## Searching among crystals of space group P4mm for a prescribed band gap

To identify which of 9 crystals of space group P4mm reaches a band gap of 2.0 eV within 0.1 eV, the band gap is calculated candidate by candidate with PBEsol as implemented in FLEUR MaX-R8.1. Known values of the mean atomic mass for the candidates are collected in the following table.

```
candidate   mean atomic mass (u)
NaSr2SiI                      71
Mn2Fe2CoNi                    57
CaTiO3                        27
MoSiGe                        66
MnAlCdCu                      64
CaSnO2                        48
Ca2TiSnO6                     34
BaSnO2                        72
SrSnO2                        60
```

In earlier results for crystals of space group P4mm, crystals with a higher mean atomic mass were mostly found to have a smaller band gap, and this was taken into account in choosing the next candidate.

The search is begun with BaSnO2, giving 0.9 eV. To raise the result, a crystal with a lower mean atomic mass is selected: Mn2Fe2CoNi (57 u). Its calculation yields 0.0 eV. Against the expected trend, Mn2Fe2CoNi gives a value further from the target. Evidently the mean atomic mass is not the sole factor, and further candidates are examined. To raise the result, a crystal with a lower mean atomic mass is selected: CaTiO3 (27 u). Its calculation yields 2.2 eV. A straight line through the last two results places the target at a mean atomic mass of about 30 u. Of the remaining candidates, Ca2TiSnO6 comes nearest (34 u) and gives 2.1 eV. The target of 2.0 eV is reached within the tolerance, and the search was completed after four runs with this crystal.